The goal is a lattice parameter a of 4.4855 Å for CdHgAsCl (P3m1), within 0.0030 Å. We look for the pressure that gives it. The runs use PBE in VASP 6.6.1. The catch is that runs exist for 0, 0.5, 1 and 1.5 GPa and for nothing in between.

The search begins at 0 GPa, which gives 4.5424 Å.

Right now we are too high. From physics, pressure usually shortens the lattice parameters. So the next run should use 1 GPa. That run gives 4.5016 Å.

Use the last two points for a linear estimate. That gives about 1.39 GPa. The available setting nearest to it is 1.5 GPa, with 4.4842 Å.

This meets the target 4.4855 Å within the tolerance. No more runs are needed.

The table below lists every run described so far. They appear in the order in which they were done.

| pressure (GPa) | a (Å) |
|---|---|
| 0 | 4.5424 |
| 1 | 4.5016 |
| 1.5 | 4.4842 |